Here 9 crystals that contain strontium are searched for a band gap of 3.66 eV, within 0.10 eV, with one candidate at a time calculated by r2SCAN in GPAW 26.7.0.

Earlier calculations provide the formation energy for every candidate, as collected in the following table.

```json
[
  {"candidate": "Ba3SrS6", "structure": "Imm2", "formation energy (eV/atom)": -1.911},
  {"candidate": "Sr2Si", "structure": "antifluorite", "formation energy (eV/atom)": -0.461},
  {"candidate": "SrPb3", "structure": "R-3m", "formation energy (eV/atom)": -0.444},
  {"candidate": "Sr2AsF", "structure": "P4/mmm", "formation energy (eV/atom)": -2.381},
  {"candidate": "Ba3SrZr2O8", "structure": "Amm2", "formation energy (eV/atom)": -3.364},
  {"candidate": "SrGa2Pd2", "structure": "I4/mmm", "formation energy (eV/atom)": -0.758},
  {"candidate": "Sr2IBr2Cl", "structure": "P3m1", "formation energy (eV/atom)": -2.290},
  {"candidate": "Sr2HfTiO6", "structure": "Amm2", "formation energy (eV/atom)": -3.509},
  {"candidate": "Cs2Sr2BrCl5", "structure": "I4/mmm", "formation energy (eV/atom)": -2.583}
]
```

The choice is guided by earlier results for crystals that contain strontium: in these, a higher formation energy mostly comes with a smaller band gap.

1. For Cs2Sr2BrCl5, the first candidate, the result is 5.42 eV.
2. Next, because the value is too high, comes Ba3SrS6, whose formation energy of -1.911 eV/atom is higher. Its result is 1.66 eV.
3. By a linear estimate from the last two results, the target corresponds to a formation energy of about -2.268 eV/atom. The closest remaining candidate, Sr2IBr2Cl at -2.290 eV/atom, gives 3.56 eV.

The crystal thus meets the target within the tolerance, and the search ended.